**Na2Se (antifluorite): biaxial strain in the (110) plane for a specified mean nearest-neighbour distance**

This search finds the biaxial strain in the (110) plane for which Na2Se (antifluorite) reaches a mean nearest-neighbour distance of 2.928 Å, with a tolerance of 0.001 Å. Runs use PBEsol in VASP 6.6.1. Only the following settings are available for runs: -2, -1, 0, +1 and +2 %.

Starting at +2 % gives 2.932 Å. Stretching a crystal usually moves its atoms apart. As the value is too high, 0 % is the next setting to try. It gives 2.928 Å. The target is met within the tolerance, which ends the search.